### Searching crystals of four elements for a target effective electron mass

Among 15 crystals of four elements, we look for an effective electron mass of 1.602 mₑ, with a tolerance of 0.030 mₑ. The effective electron mass is calculated with PBEsol in GPAW 26.7.0, one crystal after another. The structures used here come from an earlier relaxation with PBE. Here are the band gaps of the candidates, from calculations done before.

```
candidate	band gap (eV)
AlGaInP3 (Imm2)	1.3
K2Na3Ag3Se4 (Cm)	0.9
YTaPb2O6 (Amm2)	2.7
LaAl2BiO6 (R32)	2.6
Si2GeSnO8 (P2/m)	2.1
MgZn3Te2S2 (P3m1)	0.4
Cs2NaYCl6 (Fm-3m)	5.0
ScAlGa2N4 (Pm)	2.6
LuY2ScO6 (R3)	4.4
LaLuSc2O6 (R32)	3.7
Al2BAs2P (Imm2)	0.5
Sr2IBrCl2 (R3m)	4.1
Sc2GaInO6 (P-3m1)	1.9
MgCdGe2O6 (R3)	2.1
Tl3BiSbCl9 (P3m1)	2.5
```

For crystals of four elements, earlier results suggest that the band gap and the effective electron mass tend to rise together. That helps in choosing which candidate to try.

First we calculate AlGaInP3 and obtain 0.125 mₑ. The result is below the target. Next is Cs2NaYCl6, with a larger band gap of 5.0 eV, which gives 1.620 mₑ. This crystal is the one we were looking for.